**How the biaxial strain in the (11-20) plane sets the strain normal to the plane of Al2Ga3InAs6 (P3m1)**

At what biaxial strain in the (11-20) plane does the strain normal to the plane of Al2Ga3InAs6 (P3m1) reach 0.6 %, to within 0.1 %? Calculations with r2SCAN in VASP 6.6.1 answer the question. The choice is limited, as the calculations can be carried out only at -1, -0.5, +0.5 and +1 %.

The first run, at -0.5 %, gives 0.3 %. So far the value is too low. Since a crystal that is stretched in a plane usually gets thinner across it, the next setting to try is -1 %, which gives 0.6 %. That is within the tolerance, so the search stops here.